We search 10 crystals that contain fluorine for a volume per atom of 13.90 Å³ within 0.20 Å³. The volume per atom of each candidate is calculated separately with SevenNet-l3i5 in SevenNet.

The mean atomic mass of each candidate is already known and is listed below.

```
candidate,structure,mean atomic mass (u)
KZnCO3F,P-6m2,26.21
Sr2Ti2Sb2OF2,I4/mmm,63.17
AgAuF4,I4/mcm,63.47
MnAlGaFeF10,Cm,28.39
AlInCu2F8,Immm,35.07
Sr2Ti2P2OF2,I4/mmm,42.99
Li4CuF5,I4/mmm,18.63
Rb2KCrF6,Fm-3m,37.60
SrF2,fluorite,41.87
AgPbF6,P-1,53.63
```

The choice of candidates is guided by earlier results for crystals that contain fluorine. In these, the volume per atom is mostly larger when the mean atomic mass is higher. Starting with Rb2KCrF6, the result is 18.24 Å³. Since the value is too high, Li4CuF5 is taken next for its lower mean atomic mass of 18.63 u. The result is 9.60 Å³. From a straight line through the last two results, the target lies at a mean atomic mass of about 28.07 u. The next candidate is MnAlGaFeF10, with 28.39 u. Its result is 13.01 Å³. A linear estimate from the last two results places the target near a mean atomic mass of 30.94 u. The closest remaining candidate is AlInCu2F8, at 35.07 u, which gives 13.93 Å³. This value is within the tolerance. The search ends with this crystal, after four runs.